**Effect of pressure on the lattice parameter c of AlGe2SbTe5 (P3m1)**

The aim is to find the pressure at which the lattice parameter c of AlGe2SbTe5 (P3m1) reaches 16.90 Å, within 0.01 Å. This is determined by calculations with rev-vdW-DF2 in CP2K. Calculations can be carried out only at the following settings: 0, 0.5, 1 and 1.5 GPa.

The search begins at 0 GPa, where the result is 17.09 Å. At this stage the result was too high. It is known that pressure usually shortens the lattice parameters. Accordingly, the search moved to 1 GPa, where the calculated value was 16.89 Å. This satisfies the tolerance. In total the search comprised two runs.